LDA calculations in VASP are used to find at which share of Ge replaced by C the lattice parameter a of SiGe (zinc blende) equals 4.6646 Å, within 0.0600 Å. The accessible settings are limited to 0, 25, 75 and 100 %, and no intermediate values can be run.

At 0 %, the first run gives 5.5276 Å. With the first run at the end of the available range and its result too high, all remaining candidates lie on one side. 75 % is tried next and gives 4.6379 Å. Here the result falls within the tolerance, which concludes the search. An interpolation between the runs places exactly 4.6646 Å at about 72.7 %.